This record addresses the following question: which of 14 crystals that contain silicon has a minimum direct gap of 3.4 eV, within 0.2 eV? The minimum direct gap is calculated for one candidate at a time with HSE06@PBE in GPAW 26.7.0. All calculations start from structures previously relaxed with PBE. The mean atomic mass, known for all candidates, is given in the table below.

\begin{tabular}{lr}
\hline
candidate & mean atomic mass (u) \\
\hline
Y2Si2O7 (P2\_1/c) & 31.45 \\
Si2SnSe6 (C2) & 72.08 \\
ZnSiN2 (P3m1) & 30.37 \\
Si3GeO8 (P4/mmm) & 23.74 \\
SiGe (Pmna) & 50.36 \\
SiGe3O8 (Immm) & 31.16 \\
Si11Ge (Cm) & 31.80 \\
Si3Ge (P3m1) & 39.22 \\
SiGeO4 (P-6m2) & 27.45 \\
AlAgSi2N4 (I-4) & 30.88 \\
SiGe5N8 (R-3m) & 35.95 \\
SiGe2SnO8 (Cmm2) & 35.00 \\
ZrSiO4 (I4\_1/a) & 30.55 \\
KAlSiO4 (P6\_3) & 22.59 \\
\hline
\end{tabular}

Earlier results for crystals that contain silicon show that those with a higher mean atomic mass mostly have a smaller minimum direct gap. This guides the choice of the next candidate. The first calculation, for AlAgSi2N4, yields 3.9 eV. The value is above the target. Next comes a crystal with a higher mean atomic mass: SiGe2SnO8, at 35.00 u. Its result is 3.2 eV. The result is close enough to 3.4 eV, so this is the crystal that was looked for. The search took two runs.